Finding the biaxial strain in the (001) plane at which NbAlO4 (Pbcn) reaches a target density

The question for NbAlO4 (Pbcn) is this: at which biaxial strain in the (001) plane does its density come to 5.179 g/cm³, within 0.010 g/cm³? Calculations with PBEsol in the unnamed plane-wave code will tell us. We should keep in mind that runs are possible only at -2.4, -1.2, 0, +1.2 and +2.4 %.

The search opens with a run at -2.4 %, which gives 5.219 g/cm³. To correct a value that is too high, we use the fact that stretching a crystal usually lowers its density. It points to -1.2 % as the next setting, for which we find 5.147 g/cm³. The target of 5.179 g/cm³ falls between the results for -2.4 % and -1.2 %, two adjacent settings, and neither is close enough to count. We therefore report the closer one, -1.2 %, with 5.147 g/cm³, and note that a linear estimate puts the target at about -1.7 %.